Screening crystals with the wurtzite structure by width of the top valence band

There are 8 crystals with the wurtzite structure to choose from, and the aim is a width of the top valence band of 1.76 eV, within 0.04 eV. Each candidate's width of the top valence band is computed separately at the PBEsol level in the unnamed plane-wave code.

The table below lists the shortest interatomic distance of each candidate, taken from calculations carried out previously.

\begin{tabular}{lr}
\hline
candidate & shortest distance (Å) \\
\hline
CdTe & 2.809 \\
SiGe & 2.393 \\
MgTe & 2.787 \\
AgI & 2.792 \\
AlN & 1.891 \\
CdSe & 2.633 \\
InP & 2.543 \\
CdS & 2.521 \\
\hline
\end{tabular}

In earlier results for crystals with the wurtzite structure, the shortest interatomic distances and widths of the top valence band have mostly moved in opposite directions, a larger shortest interatomic distance usually meaning a smaller width of the top valence band. The selection follows this pattern.

For MgTe, the first crystal calculated, the width of the top valence band is 1.40 eV. The value lies below the target, and CdSe, whose shortest interatomic distance of 2.633 Å is smaller, is tried next. The result is 1.75 eV. The target of 1.76 eV is reached by CdSe, at 1.75 eV, after two runs in all.